Which of 13 point defects in crystals that contain selenium has a change in volume per atom of 0.631 %, within 0.100 %, is determined by calculating the change in volume per atom for one candidate at a time with rev-vdW-DF2 in Quantum ESPRESSO. Earlier calculations give the distance to the site's neighbours of every candidate, as listed in the following table.

```
candidate    crystal structure                      defect  mean distance to neighbours (Å)
NbW3SeS7                  P3m1                    4.76% Sb                           2.8002
NbMoTe2Se2                P3m1   V-doped, cell of 24 atoms                           2.6120
Pt3Se5S                     Cm  As-doped, cell of 27 atoms                           2.5356
Ge2SeS                  Pmn2_1                    12.5% As                           2.5704
W2Mo2Te5Se3               P3m1                     16.7% V                           2.5292
Pt5Se7S3                  P3m1  Bi-doped, cell of 45 atoms                           2.7277
NbWSe2S2                 P-6m2                      25% Cl                           2.5242
Pb2SeS                    P4mm  Sb-doped, cell of 32 atoms                           2.9461
W2Se3S                    P3m1   I-doped, cell of 24 atoms                           2.7800
ZrHf2TiSe8               P-3m1                    12.5% Bi                           3.1607
TaWTe2Se2                 P3m1  Bi-doped, cell of 24 atoms                           2.8480
GeSe2                CdI2 type  Sb-doped, cell of 27 atoms                           2.7168
Ge4TeSe2S                   Pm                    12.5% Sb                           2.7583
```

Among point defects in crystals that contain selenium, a larger distance to the site's neighbours has mostly gone with a larger change in volume per atom in earlier results. The choice of candidate is guided by this.

For NbWSe2S2 with 25% Cl, the first candidate, a change in volume per atom of −1.643 % is obtained. As the last value lies below the target, Sb-doped Pb2SeS, with a larger distance to the site's neighbours of 2.9461 Å, follows. It yields −0.354 %. With the result too low, ZrHf2TiSe8 with 12.5% Bi is calculated next, as its distance to the site's neighbours of 3.1607 Å is larger. The value obtained is 1.863 %. The search is closed without a match. A distance to the site's neighbours between 2.9461 Å and 3.1607 Å is called for by the results and the search rule, but none of the untried candidates lies in that interval. The nearest value was found for Sb-doped Pb2SeS (−0.354 %).